We wanted to find the share of O replaced by N at which LaScSi2O7 (C2) had a lattice parameter b of 8.862 Å, give or take 0.004 Å. For that we ran MACE-MPA-0 in MACE. Only the settings 0, 4.76, 7.14 and 14.29 % are admissible for the calculations.

We opened with a run at 0 %. It returned 8.845 Å. That first run, at the outermost setting, gave a value that was too low. Nothing lay past it, so we went the other way to 4.76 %, and the result was 8.861 Å. That fell inside the tolerance, and we were done after two runs.